Among 9 crystals of space group Cmm2, which one has a Young's modulus of 326.49 GPa, to within 10.00 GPa? Each candidate is calculated in turn with r2SCAN, using the unnamed plane-wave code. For each candidate the formation energy is known from earlier work, and the values are shown below.

| candidate | formation energy (eV/atom) |
|---|---|
| Mg2Sb3AsO12 | −1.873 |
| SiGePb2O8 | −1.529 |
| TaWMo2 | −0.068 |
| MgCd3Se2S2 | −0.979 |
| SiGeSn2O8 | −2.028 |
| TaNbMo2 | −0.068 |
| FeCu3Se2S2 | −0.345 |
| HfSiGeSnO8 | −2.457 |
| BaZrAg2Te4 | −0.882 |

To guide the choice, we rely on earlier results for crystals of space group Cmm2: where the formation energy is higher, the Young's modulus is mostly lower.

1. For SiGePb2O8, the first candidate, the calculated Young's modulus is 226.28 GPa.
2. The result is below the target, so we move to a crystal with a lower formation energy. We choose SiGeSn2O8 (−2.028 eV/atom), which gives 327.89 GPa.

As this falls within the tolerance, the search ends with this crystal, after two runs in total.